This entry records the search for the strain along [010] under uniaxial stress at which the density of WSnO5 (C2) reaches 7.557 g/cm³, within 0.007 g/cm³. Each run is an r2SCAN calculation performed in VASP. Calculations are available only at the following settings: 0, +1, +2 and +3 %.

Starting at 0 %, the value obtained is 7.607 g/cm³.

So far the result is too high. It is known that stretching a crystal usually lowers its density. The search therefore moves to +1 %, which yields 7.576 g/cm³.

From the last two runs, a linear estimate puts the target at about +1.6 %. Of the settings available, +2 % lies closest, and there the result is 7.543 g/cm³.

Between the neighbouring settings +1 % and +2 % the result passes the target of 7.557 g/cm³, but neither setting comes within the tolerance. The setting +2 % gives the closest value, 7.543 g/cm³. Interpolating linearly, the target would be reached at roughly +1.6 %.